**Memo: strain along [001] under uniaxial stress needed to reach a target volume per atom for Y2Ga8Co (P4/mmm)**

The task is to locate the strain along [001] under uniaxial stress at which Y2Ga8Co (P4/mmm) reaches a volume per atom of 18.210 Å³, with a tolerance of 0.020 Å³. Calculations were done with MACE-MPA-0 in MACE. Runs are available only at -2, -1, 0, +1 and +2 %.

At +1 %, the starting point, the result is 18.383 Å³. The value so far is too high. Since stretching a crystal usually gives it more volume, the next run moves to −1 %, which gives 18.210 Å³. The result meets the target (18.210 Å³) within tolerance. Search complete.